### Setting the mean nearest-neighbour distance of AlGaAsP (Cm) by variation of strain along [100] under uniaxial stress

Target for this series: a mean nearest-neighbour distance of 2.419 Å for AlGaAsP (Cm), within 0.001 Å, by adjusting the strain along [100] under uniaxial stress. Calculations are done with PET-OMat-S in UPET. Calculations could be carried out only at the following settings: -1.5, 0, +1.5 and +3 %.

Starting at 0 %, the calculation yielded 2.409 Å.

It is known that stretching a crystal usually moves its atoms apart. As the present value is too low, the search moved to +3 %, which gave 2.419 Å. The result agrees with the target of 2.419 Å within the tolerance, so no further runs are needed. The search took two runs.